### Selection among crystals of 5 elements by Debye temperature

Among 15 crystals of 5 elements, one with a Debye temperature of 569.4 K, within 20.0 K, was searched for by calculating candidates one by one with SevenNet-0 in SevenNet 0.13.0. Already known for all candidates, the mean atomic mass is shown below.

| candidate | mean atomic mass (u) |
|---|---|
| MgAg2GeSe2S2 (Fmm2) | 66.84 |
| BaSrHfTiO6 (Amm2) | 54.73 |
| Mg4Si2GeSnN8 (P1) | 28.55 |
| HfSiGeSnO8 (Imm2) | 43.83 |
| Al10GaInP6N6 (P1) | 30.18 |
| Mg3Si2Ge2SnN8 (P1) | 31.57 |
| Zr6SnPbO8F12 (F-43m) | 43.90 |
| Li2MgPbP2O8 (P-3) | 31.09 |
| MgCd4HgSe4S2 (Cm) | 87.88 |
| Sr5CaGeSnO2 (Amm2) | 70.15 |
| BaSrZrTiO6 (Pmm2) | 46.00 |
| MgZnSiGeO6 (R3) | 28.64 |
| Li2MgSnSe2S2 (Pc) | 47.37 |
| Li2Al2Si3GeO12 (P1) | 20.84 |
| YScAlInN4 (Cm) | 41.46 |

Guided by earlier results for crystals of 5 elements, candidates were chosen on the basis that a higher mean atomic mass mostly goes with a lower Debye temperature among them. The first candidate, BaSrHfTiO6, gives a Debye temperature of 462.9 K. Being too low, the value calls for a lower mean atomic mass. For Zr6SnPbO8F12, with 43.90 u, the result is 467.8 K. The result falls short of the target. Moving to a lower mean atomic mass, we calculated Mg3Si2Ge2SnN8 (31.57 u) and obtained 560.8 K. Since its value matches the target of 569.4 K within the tolerance, this crystal is the one that was looked for.